This section determines the pressure for which In2CuAu4Sn (Pmm2) attains a mean nearest-neighbour distance of 2.739 Å, to within 0.005 Å, using PBEsol calculations in VASP. Only the settings 0, 4, 8, 12 and 16 GPa are available for the runs.

As a starting point, a run at 0 GPa yields 2.754 Å. Pressure usually brings the atoms closer together, as is known from physics. With the current value too high, this fixes the side on which the next setting lies, and 8 GPa was therefore run. Its result was 2.707 Å. By a linear estimate from the two most recent runs, the target lies at about 2.6 GPa. The calculation at the nearest available setting, 4 GPa, gives 2.729 Å. No available setting meets the target. The neighbouring settings 0 GPa and 4 GPa give results on either side of 2.739 Å, but both lie outside the tolerance. Of the two, 4 GPa comes closer, with 2.729 Å, and a linear interpolation between them places the target at about 2.4 GPa.